We ask what pressure brings the Fermi velocity of NiRuSi2 (P4/mmm) to 4.839 ×10⁵ m/s, allowing a deviation of 0.008 ×10⁵ m/s. The answer is sought through calculations with PBEsol in VASP 6.6.1. It should be kept in mind that the available settings are restricted to 0, 1.5, 3 and 6 GPa, and no calculation can be performed between or beyond them.

The search opens with a run at 3 GPa, which gives 4.862 ×10⁵ m/s. The value is above the target, and a single run leaves open which way to go. A further run is therefore made at 0 GPa, with the result 4.780 ×10⁵ m/s. Drawing a straight line through the last two points, one expects the target near 2.2 GPa. The run at 1.5 GPa, the nearest setting to this, yields 4.821 ×10⁵ m/s. No available setting gives a result within the tolerance. The target 4.839 ×10⁵ m/s falls between the results for the neighbouring settings 1.5 GPa and 3 GPa, yet both remain too far from it. Of these, 1.5 GPa comes closest, at 4.821 ×10⁵ m/s. Interpolating linearly between them, the target would be reached near 2.2 GPa.